At which pressure does the lattice parameter a of LiTa2HO6 (R3) reach 4.87 Å, within 0.01 Å? This section answers the question with MACE-MPA-0 calculations in MACE 0.3.16. Calculations are available only at 0, 5, 10 and 20 GPa.

At 0 GPa, the starting point, the value is 4.91 Å. So far the value is too high. It is known that pressure usually shortens the lattice parameters. The next run accordingly used 10 GPa and obtained 4.83 Å. A straight line through the previous two results crosses the target at about 5.0 GPa. Taking the nearest available setting, 5 GPa, yields 4.87 Å. With this result inside the tolerance, the search is complete.

The table that follows gives each run from the preceding description in chronological order.

```
pressure (GPa)  a (Å)
0                4.91
10               4.83
5                4.87
```